Find the pressure that brings the lattice parameter a of AuHg2Bi (F-43m) to 7.1835 Å within 0.0090 Å. Calculations use r2SCAN in GPAW 26.7.0. The runs are restricted to 0, 1.5, 3 and 6 GPa, and no other settings are available.

A first calculation at 0 GPa yields 7.2819 Å. At present the value is too high. It is known that pressure usually shortens the lattice parameters, so the search moves to 1.5 GPa. This gives 7.2269 Å.

A straight line through the two latest results meets the target near 2.7 GPa, so the next run is at 3 GPa: 7.1785 Å. The result agrees with the target of 7.1835 Å within the tolerance, so no further runs are needed.